Selecting among crystals of space group Cm by estimated Vickers hardness

The aim was to identify which of 14 crystals of space group Cm had an estimated Vickers hardness of 23.8 GPa within 0.4 GPa. Candidates were calculated one after the other with PET-MAD-S 1.6 in UPET.

The following table lists the candidates together with their volume per atom, taken from earlier calculations.

\begin{tabular}{lr}
\hline
candidate & volume per atom (Å³) \\
\hline
Al3GaInSb5 & 30.4 \\
AlGaIn4P6 & 23.8 \\
Si4SnC5 & 11.4 \\
Al3GaB2P6 & 17.3 \\
Al2GaSb2As & 27.0 \\
AlGaIn3P5 & 23.4 \\
Al2GaBSb4 & 26.2 \\
Si9GeC4 & 14.0 \\
AlIn4BAs5P & 24.1 \\
Al5Ga3Sb4As4 & 26.4 \\
Ga2In4As3P3 & 25.1 \\
Al2GaIn3Sb3As3 & 28.7 \\
AlGaIn4As6 & 26.5 \\
AlGaIn4N6 & 13.9 \\
\hline
\end{tabular}

Among crystals of space group Cm, a larger volume per atom had mostly gone with a lower estimated Vickers hardness in earlier results, and this was used to select the next candidate. The search started with AlGaIn4P6 and obtained 5.5 GPa. To raise the result, we selected AlGaIn4N6, whose volume per atom of 13.9 Å³ was smaller, and obtained 11.1 GPa. Since the value fell short of the target, the next candidate was chosen with a smaller volume per atom. The calculation for Si4SnC5 (11.4 Å³) yielded 23.7 GPa. The result met the target of 23.8 GPa within the tolerance, and this crystal was taken as the one sought.